Out of 13 nitrogen interstitials, one with a defect formation energy of 3.14 eV is sought, within 0.20 eV. Each candidate is calculated in turn with MACE-MPA-0 in MACE 0.3.16.

Known values of the maximum shift of a host atom, from earlier calculations, are listed for each candidate below.

```
candidate	crystal structure	defect	max. shift of a host atom (Å)
Zr2Hf3N5	R-3m	N interstitial, cell of 31 atoms	0.3
Cu	fcc	N interstitial, cell of 28 atoms	0.1
Ti	fcc	N interstitial, cell of 28 atoms	0.0
Fe	bcc	N interstitial, cell of 33 atoms	0.3
HfTiN	Pmn2_1	N interstitial, cell of 25 atoms	0.1
CoNi3Si8	Cmmm	N interstitial, cell of 25 atoms	0.4
TaNbN2	Imm2	N interstitial, cell of 33 atoms	0.6
Sc2InN3	P-3m1	N interstitial, +3% biaxial strain in the (0001) plane, cell of 25 atoms	0.6
WMo	Cmme	N interstitial, −1.6% biaxial strain in the (001) plane, cell of 37 atoms	0.4
Cu3Ge	P6_3/mmc	N interstitial, cell of 25 atoms	0.4
CoSi	P2_13	N interstitial, cell of 33 atoms	0.3
Al3CuPt	P3m1	N interstitial, cell of 31 atoms	0.3
YPt2	cubic Laves	N interstitial, cell of 25 atoms	0.5
```

In nitrogen interstitials, as earlier results show, the defect formation energy mostly rises with the maximum shift of a host atom: a larger maximum shift of a host atom goes with a higher defect formation energy. This guides the search.

For a start, the N interstitial in Al3CuPt is taken. Its defect formation energy is −0.40 eV. Since the value is too low, the N interstitial in TaNbN2 is chosen next for its larger maximum shift of a host atom, 0.6 Å. It gives 3.26 eV. The result meets the target value 3.14 eV. This crystal is the one sought, found after two runs.